To identify a crystal with a volume per atom of 25.51 Å³ (tolerance 0.40 Å³) among 9 crystals of space group P3m1 that contain sulfur, PBE+D3(BJ) calculations were run in SIESTA 5.4.2 for one candidate at a time.

The search was guided by the known mean atomic mass of each candidate, given in the table below.

| candidate | mean atomic mass (u) |
|---|---|
| Al2SeS | 41.2 |
| In4Te2SeS | 103.2 |
| AlAgS2 | 49.7 |
| MgZn3Se2S2 | 55.3 |
| CdHgS2 | 94.3 |
| In4Se3S | 91.0 |
| Ga2CS | 45.9 |
| CdZnS2 | 60.5 |
| MgZn2CdS4 | 49.5 |

Earlier results for crystals of space group P3m1 that contain sulfur had shown a tendency for those with a higher mean atomic mass to have a larger volume per atom as well, and the search made use of this.

Starting with Ga2CS, we obtained 16.24 Å³.

As the last result was too low, the search moved to a higher mean atomic mass and took In4Se3S (91.0 u), giving 28.71 Å³.

Since the value exceeded the target, the next candidate had a lower mean atomic mass. This was CdZnS2 (60.5 u), which gave 22.46 Å³.

No further candidate was calculated. Taken together, the results and the search rule indicated mean atomic mass between 60.5 u and 91.0 u for the wanted crystal, yet no untried candidate had a value there. Of all the results, that of CdZnS2 came closest, with 22.46 Å³.